This page records a search among 12 crystals that contain caesium for a minimum direct gap of 2.479 eV, with a tolerance of 0.200 eV. Each candidate is calculated in turn with LAK in VASP. For the structures, we used geometries relaxed with PBEsol.

Below, each candidate is listed with its known mean atomic mass.

| candidate | structure | mean atomic mass (u) |
|---|---|---|
| Cs6I4O | R-3c | 120.1 |
| Cs4NiPdSb4 | C2/m | 118.4 |
| Cs6CuAuO2 | P-6m2 | 109.0 |
| CsHSO4 | P2_1/c | 32.9 |
| CsK3Se6 | Cm | 72.4 |
| Cs2Se | P6_3/mmc | 114.9 |
| Cs2Pt3Se2S2 | Fmm2 | 119.2 |
| Cs3TaO8 | I-42m | 59.0 |
| Cs2CdPbBr6 | Fm-3m | 106.5 |
| Cs4TiSnCl12 | P4/mmm | 62.4 |
| CsRbZrF6 | P3m1 | 47.1 |
| Cs2IBrO6 | Cm | 56.9 |

In earlier work on crystals that contain caesium, the minimum direct gap has generally been smaller where the mean atomic mass is higher, so we pick candidates with that in mind. Starting with CsK3Se6, the result is 1.368 eV. This is below the target, so we move to a crystal with a lower mean atomic mass, namely Cs2IBrO6 (56.9 u), which gives 3.598 eV. The last two results, taken on a straight line, reach the target at a mean atomic mass of approximately 64.7 u. The candidate closest to this value is Cs4TiSnCl12 (62.4 u), for which the result is 2.838 eV. The results gathered so far, together with the search rule, narrow the mean atomic mass of the wanted crystal to between 62.4 u and 72.4 u. As there are no untried candidates in that range, the search ends here. The closest we got was Cs4TiSnCl12's value of 2.838 eV.